The runs below seek the biaxial strain in the (100) plane at which TiSi2O6 (C2) has an in-plane stress of 0.260 GPa, within 0.060 GPa. All of them were carried out with PBE in SIESTA. The settings available for runs are -1, -0.5, +0.5 and +1 %, and each run uses exactly one of them.

The search begins at −1 %, where the result is −0.610 GPa.

The result up to here was too low. Given that more stretching needs more tensile stress, the appropriate next setting was +0.5 %, and it gave 0.299 GPa. As this lies within the tolerance of the target, the search ended at this point.